Finding the pressure at which K5LiSe3 (P-62m) reaches a set density

This search looks for the pressure that gives K5LiSe3 (P-62m) a density of 2.55 g/cm³, within 0.02 g/cm³. All runs use PBE in GPAW. Calculations can be done for 0, 1, 2 and 3 GPa and for no other settings.

Run 1, at 0 GPa: 2.25 g/cm³. The value so far is too low. It is known that pressure raises the density. So the next setting is 1 GPa. It gives 2.41 g/cm³. Drawing a straight line through the two latest runs points to about 1.9 GPa. So the next run is at 2 GPa, which gives 2.56 g/cm³. This is close enough. The search is complete after three runs.